**Finding the thickness of a film with (110) faces that brings InP (zinc blende) to a chosen electron affinity**

At which thickness of a film with (110) faces does the electron affinity of InP (zinc blende) reach 3.53 eV, within 0.03 eV? Calculations with PBEsol+D3 in SIESTA answer this. The atomic positions and cell shapes are relaxed beforehand with PBE. Each candidate setting must come from this list: 4.2, 8.4, 12.6 and 16.9 Å.

At 8.4 Å, the calculation returns 3.89 eV. That is too high, and one run does not show which way to go, so we try 4.2 Å. It gives 3.53 eV. This one is within the tolerance, and the search finishes.